Question: which of 12 crystals of three elements has a minimum direct gap of 1.67 eV, within 0.10 eV? The minimum direct gap is calculated with r2SCAN in VASP 6.6.1, one candidate at a time. Each candidate's volume per atom, as found in earlier calculations, is given in the table.

```
candidate,structure,volume per atom (Å³)
MgHfO3,cubic perovskite,13.155
TiSF2,P4/mmm,17.553
YAgS2,P3m1,23.314
Al2BiAs,P-4m2,27.140
K2GeBr6,Fm-3m,31.279
LiBiF6,R-3,13.034
In5As2P3,R3m,26.815
Zn2CdO3,P3m1,13.262
BiOF,Fddd,15.606
Li2HfF6,P-31m,10.690
CdSiP2,I-42d,21.229
PbSe2O5,P2_1/c,15.948
```

Since earlier results for crystals of three elements mostly pair a larger volume per atom with a smaller minimum direct gap, the search is guided by the volume per atom.

For PbSe2O5, the first candidate, the minimum direct gap is 3.65 eV. To lower the result, the next crystal has a larger volume per atom: CdSiP2, 21.229 Å³, giving 1.61 eV. With this result the target 1.67 eV is met, and this crystal is the answer.